The search covers 11 crystals of space group P3m1 and looks for a density of 5.972 g/cm³ within 0.100 g/cm³. Each candidate is calculated in turn with PBE in VASP. The mean atomic mass is available for all candidates beforehand:

```
candidate  mean atomic mass (u)
Ga4SbAs3                   78.2
Sr2Hf2W                   143.2
GaBi2Sb3S                 126.4
MgCd2S3                    57.6
Ga3AsP2                    57.7
Tl2Se                     162.6
AlGa5N6                    38.3
In3SbAs2                  102.7
In2BiP                    117.4
Al5InAs6                   58.3
Ga2SeS3                    52.4
```

Among crystals of space group P3m1, earlier results show that a higher mean atomic mass mostly goes with a higher density. This guides the choice of candidates.

Ga4SbAs3 comes first and gives 5.142 g/cm³.

Since the value is too low, the next candidate is In3SbAs2, whose mean atomic mass is higher (102.7 u). Result: 5.348 g/cm³.

Too low. A candidate with a higher mean atomic mass is next, In2BiP (117.4 u), which gives 5.922 g/cm³.

This crystal is the match, found after three runs.